# Which of the crystals of space group C2 meets the effective hole mass target

Goal: find which of 10 crystals of space group C2 has an effective hole mass of 0.20 mₑ, within 0.04 mₑ. The effective hole mass is calculated for one candidate at a time with PBEsol in the unnamed plane-wave code. Known minimum direct gap of the candidates, taken from earlier calculations:

| candidate | minimum direct gap (eV) |
|---|---|
| SiC3O8 | 6.709 |
| AlGaCu2Te2Se2 | 0.404 |
| Mg2Ge2Sb3P | 0.514 |
| Cs2Ag2SiGeO6 | 1.623 |
| Al3InAs2P2 | 1.507 |
| ScPSe2S2 | 0.837 |
| Ga2Cu2Te3S | 0.406 |
| ZnAu2SiSe2S2 | 0.793 |
| ZnCu2SiSe2S2 | 0.811 |
| LiAsP3HO10 | 4.481 |

For crystals of space group C2, earlier calculations found a larger effective hole mass mostly where the minimum direct gap is larger. The next candidate is picked on that basis. The first candidate is Cs2Ag2SiGeO6. Its effective hole mass comes out as 1.15 mₑ. The value lies above the target. A smaller minimum direct gap is called for, and AlGaCu2Te2Se2, at 0.404 eV, gives 0.17 mₑ. This is the crystal sought, and the search ends.